## Lattice parameter a of TiC (rock salt) as a function of share of Ti replaced by Nb

At which share of Ti replaced by Nb does TiC (rock salt) reach a lattice parameter a of 4.426 Å, within 0.008 Å? Runs with MACE-MPA-0 in MACE answer this. We can compute at 0, 25, 50, 75 and 100 %, and at no setting in between.

Starting at 100 %: 4.502 Å. Too high on the first run, which already used an extreme setting. The search can only continue on the opposite side. 75 % gives 4.462 Å. The last two runs put the target at about 53 % on a straight line. The closest setting, 50 %, gives 4.421 Å. This is within tolerance of the target, so the search ends.